Which of 11 crystals of space group P3m1 has an effective hole mass of 0.696 mₑ, within 0.040 mₑ? To find out, we calculate the effective hole mass with PBEsol in FLEUR MaX-R8.1, one candidate at a time. Keep in mind that a different method, PBE, was used to relax the crystal structures before these calculations were done.

We begin with what earlier calculations tell us: the minimum direct gap of every candidate, shown in the table below.

```
candidate  minimum direct gap (eV)
ScAl2InN4                     1.57
AlGaInN3                      1.72
CdPbTe2                       1.19
ScCuS2                        1.49
LaScO3                        3.60
MgZn2CdO4                     0.40
ScBN2                         2.04
Zn2TeSe                       0.36
AlB3N4                        4.81
Zn2CdTe3                      0.61
Zn2CdHgS4                     0.56
```

For crystals of space group P3m1, earlier results show that the minimum direct gap and the effective hole mass mostly rise together, so that a larger minimum direct gap goes with a larger effective hole mass. We used this trend to pick the next candidate. The calculation for Zn2CdTe3, the first candidate, gives 0.157 mₑ. The result is below the target. Following the rule of thumb, we turn to a larger minimum direct gap and try ScBN2 (2.04 eV), which gives 1.088 mₑ. If the result changes linearly with the minimum direct gap through the last two points, the target lies at about 1.44 eV. We therefore take ScCuS2, whose minimum direct gap of 1.49 eV is the closest left, and get 0.467 mₑ. A linear estimate from the last two results points to a minimum direct gap of roughly 1.69 eV. Among the crystals not yet calculated, AlGaInN3 is nearest at 1.72 eV, and we obtain 0.704 mₑ. So this is the crystal that was sought, and the search ends at this point.